Which of 10 crystals that contain tungsten has a density of 16.0 g/cm³, within 0.4 g/cm³? We calculate the density one candidate at a time with PET-OMAD-S in UPET. Here are the candidates together with their known mean atomic mass.

```
candidate	structure	mean atomic mass (u)
W3Mo2	Fmmm	149
W2MoSi5Ge	Cm	75
ZrWN2	R-3m	76
PtWSi	Pnma	136
Ta3WN4	P-3m1	98
WSiGe2O8	Cmm2	40
AlW2C	R-3m	102
W3S8	Cmmm	73
WSnH2O6	R-3	40
WTeO6	P4/mbm	51
```

We let earlier results for crystals that contain tungsten guide the choice. In those, the ones with a higher mean atomic mass mostly have a higher density.

1. The search begins with WSiGe2O8, which gives 6.9 g/cm³.
2. With the result below the target, the next choice is PtWSi, which has a higher mean atomic mass of 136 u. Its result is 15.7 g/cm³.

This crystal is the one we were looking for, and the search stops here.